Finding the biaxial strain in the (001) plane that gives Nb2MoO8 (Cmm2) the wanted band gap

Here's the question: at which biaxial strain in the (001) plane does the band gap of Nb2MoO8 (Cmm2) reach 1.130 eV, to within 0.020 eV? We answer it with PBEsol calculations in VASP. Our options for the calculation are 0, +1, +2 and +3 %. Any answer has to be one of these.

First we try 0 %, which gives 1.294 eV. Look at where we started: an end of the range, and the value was already too high. Only one direction is left, so we go to +2 %, which gives 1.127 eV. So we are within the tolerance of the target and can stop here. Between the runs, an interpolation puts exactly 1.130 eV at about +1.96 %.